We search 15 crystals that contain phosphorus for a volume per atom of 11.5 Å³ within 0.9 Å³, running PBE+D3(BJ) in VASP on one candidate after another. The mean atomic mass is known beforehand for each candidate:

| candidate | structure | mean atomic mass (u) |
|---|---|---|
| GaAlP2 | P3m1 | 39.66 |
| Sb3AsP4 | P1 | 70.51 |
| MoPBr | P6_3mc | 68.94 |
| ZrSnP2I2 | Pm | 87.61 |
| Rb5PF2 | P4/mmm | 62.04 |
| AlB5P2N4 | Amm2 | 16.58 |
| MgCuPBr | R3m | 49.68 |
| GaInP2 | P-4m2 | 61.62 |
| InCuP2O6 | C2 | 33.63 |
| SnPN3 | Amm2 | 38.34 |
| Ca3AsPO8 | R3m | 27.24 |
| Bi2PSe3 | P3m1 | 114.31 |
| CuBiP2Se6 | P-31c | 80.83 |
| GaIn3As3P | Amm2 | 83.74 |
| PI3 | R-3 | 102.92 |

The choice draws on earlier results for crystals that contain phosphorus: where the mean atomic mass is higher, the volume per atom is mostly larger as well. Starting with SnPN3, we obtain 13.8 Å³. To bring the value down, we pick a crystal with a lower mean atomic mass, Ca3AsPO8 at 27.24 u. It gives 12.1 Å³. This crystal satisfies the target of 11.5 Å³ within the tolerance, and the search closes after two runs.